### Selecting one of the sheets that contain tellurium by its electron affinity

A crystal with an electron affinity of 4.389 eV, within 0.040 eV, is sought among 12 sheets that contain tellurium. One candidate at a time is calculated with LDA in VASP 6.6.1. Structure relaxation had been done separately with r2SCAN+D3(BJ). The table below gives the band gap of each candidate. All values come from earlier calculations.

\begin{tabular}{lrr}
\hline
candidate & form & band gap (eV) \\
\hline
BiSbTe3 & 2 layers & 0.5 \\
ThTe3 & 2 layers & 0.6 \\
Mo2TeS3 & single layer & 1.4 \\
ThTe2I2 & single layer & 1.4 \\
Sn3TeSe8 & single layer & 0.3 \\
Bi3SbTe6 & 2 layers & 0.5 \\
In2TeSe & 2 layers & 1.0 \\
Bi4Sb2Te9 & 2 layers & 0.5 \\
Ga4TeSe3 & 2 layers & 1.1 \\
SiSbTe3 & 4 layers & 0.5 \\
MoTe4Br & 2 layers & 0.9 \\
GeBiTe3 & 4 layers & 0.4 \\
\hline
\end{tabular}

Among sheets that contain tellurium, a larger band gap mostly goes with a smaller electron affinity. This is known from earlier results. We use it to choose the next candidate.

The first calculation, for ThTe2I2, gives 4.270 eV. This result is too low, so the next candidate should have a smaller band gap. It is Ga4TeSe3, with a band gap of 1.1 eV, and gives 4.248 eV. Ga4TeSe3 does not follow the rule of thumb, as its result moved away from the target. Other factors besides the band gap play a role. Since the value is too low, In2TeSe is taken next for its smaller band gap of 1.0 eV. The result is 4.356 eV. This value is within the tolerance. The search ends with this crystal, after three runs.